## The biaxial strain in the (100) plane required for a given minimum direct gap of Na2Zn2O3 (P2_1/c)

The aim is to establish the biaxial strain in the (100) plane for which the minimum direct gap of Na2Zn2O3 (P2_1/c) lies within 0.01 eV of 1.60 eV. To this end, runs at several settings were made with r2SCAN in VASP 6.6.1. Only the settings -3.6, -2.4, -1.2 and 0 % are accessible to calculation.

At 0 %, the starting point, the result is 1.57 eV. The search began at a setting at the edge of the range, where the value proved too low. This leaves settings on a single side, of which -1.2 % comes next. Its result is 1.61 eV. It agrees with the target of 1.60 eV within the tolerance, which concludes the search.